### Locating the biaxial strain in its plane at which GaIn5Se6 (single layer) reaches a target mean nearest-neighbour distance

For GaIn5Se6 (single layer), we search for the biaxial strain in its plane that brings the mean nearest-neighbour distance to 2.633 Å within 0.001 Å. Each run is a PET-OMat-S+D3(BJ) calculation in UPET 0.3.1. Keep in mind that calculations can be run only at 0, +1, +2 and +3 %, so the answer has to be one of these settings.

Our starting point is 0 %, which gives 2.614 Å. The result so far is too low, and stretching a crystal usually moves its atoms apart. On that basis the search continues with +1 %, which returns 2.623 Å. The last two points, joined by a straight line, suggest about +2.1 %. We take the nearest available setting, +2 %, which gives 2.633 Å. With this result inside the tolerance, the search is complete. It took three runs in total.